## Finding the share of Te replaced by Se at which GeSn2Te4 (C2/m) reached a chosen lattice parameter c

We searched for the share of Te replaced by Se at which GeSn2Te4 (C2/m) had a lattice parameter c of 7.0772 Å, allowing a deviation of 0.0100 Å. All runs used r2SCAN in the unnamed code. We restricted ourselves to 0, 25, 50, 75 and 100 %, because no calculations could be carried out at any other setting.

The first run, at 100 %, gave 6.9134 Å. We had started at one end of the range, and the result there was already too low. Because no setting lay further out on that side, the search could only continue in the other direction. The next run used 50 % and returned 7.1093 Å.

The target lay between the results at 50 % and 100 %, so we tried 75 %, which lies between them. It gave 7.0839 Å. That result fell within the tolerance of the target, and we ended the search after three runs. For reference, interpolation between the runs suggested that exactly 7.0772 Å lay at about 76.0 %.